We look among 10 films with (100) faces for one whose ionisation energy equals 5.909 eV to within 0.200 eV. Each candidate in turn receives an r2SCAN calculation in the unnamed plane-wave code.

For each candidate, the band gap is already known from previous calculations. The table collects these values.

| candidate | crystal structure | film | band gap (eV) |
|---|---|---|---|
| LaBiTeO2(100) | I4mm | 8.1 Å | 1.82 |
| TiO2(100) | Pbcn | 9.1 Å | 2.85 |
| ZrTiO4(100) | – | 10 Å, O at the surface | 2.77 |
| CaZnBiF(100) | P4/nmm | 8.4 Å | 0.36 |
| Sr2ZnCu2S2O2(100) | I4/mmm | 6.0 Å | 0.65 |
| GaAlAs2(100) | Pmn2_1 | 10.1 Å | 1.13 |
| PbO2(100) | Pbcn | 10.1 Å | 0.47 |
| Zn2GeSnAs4(100) | I-4 | 14.4 Å | 0.58 |
| BaZn2P2(100) | I4/mmm | 4.0 Å | 1.55 |
| Sr3SiO(100) | Pnma | 10.6 Å | 0.29 |

Within films with (100) faces, a crystal with a larger band gap mostly also has a higher ionisation energy, according to earlier results. The choice of the next candidate rests on this. We take CaZnBiF(100) first and obtain an ionisation energy of 2.799 eV. We are below the target and move to LaBiTeO2(100), whose band gap of 1.82 eV is larger. This gives 4.030 eV. Since the result falls short of the target, the next candidate has a larger band gap. We take ZrTiO4(100) (2.77 eV) and find 6.630 eV. This search does not reach its target of 5.909 eV. After three runs, the results and the guiding rule confine the band gap of the wanted crystal to values between 1.82 eV and 2.77 eV, a range that no untried candidate occupies. The value nearest to it is 6.630 eV, obtained for ZrTiO4(100).